Biaxial strain in its plane as a handle on the band gap of GeS (single layer)

We look for the biaxial strain in its plane that gives GeS (single layer) a band gap of 1.64 eV, within 0.01 eV, using PBE calculations in GPAW 26.7.0. You may choose from -0.5, 0, +0.5 and +1 %, and no other settings are possible.

A first calculation at 0 % yields 1.71 eV. With the result above the target and only one run done, the direction is unclear. A run at +0.5 % gives 1.79 eV.

Taking a straight line through the last two points, the target falls at about -0.44 %. Running at the nearest setting, -0.5 %, gives 1.64 eV. That is close enough to 1.64 eV to lie within the tolerance, so the search stops after three runs.